Among 9 crystals of three elements, we want the one whose density lies within 0.2 g/cm³ of 6.4 g/cm³. We calculate the density for one candidate at a time with PBEsol, using Quantum ESPRESSO. Each candidate's mean atomic mass is known beforehand and appears in the table below.

```
candidate              mean atomic mass (u)
NbSF2 (P4/mmm)                         40.7
Si2Sn3Pb3 (P3m1)                      129.2
Y2Sc5N7 (R-3m)                         35.8
Pb4As2O (I4/mmm)                      142.1
BaLaCd4 (F-43m)                       121.0
YPbS2 (P4/mmm)                         90.1
Mg3ZnO4 (R-3m)                         25.3
SrZn2P2 (P-3m1)                        56.1
HfAlPd (half-Heusler)                 104.0
```

Earlier results for crystals of three elements show that those with a higher mean atomic mass mostly have a higher density. We use this to guide the choice of the next candidate.

Starting with Y2Sc5N7, we obtain 4.9 g/cm³.

That is below the target, so the next candidate should have a higher mean atomic mass: YPbS2, whose mean atomic mass is 90.1 u. It gives 6.5 g/cm³.

This crystal falls within the tolerance of the target, so the search ends with it.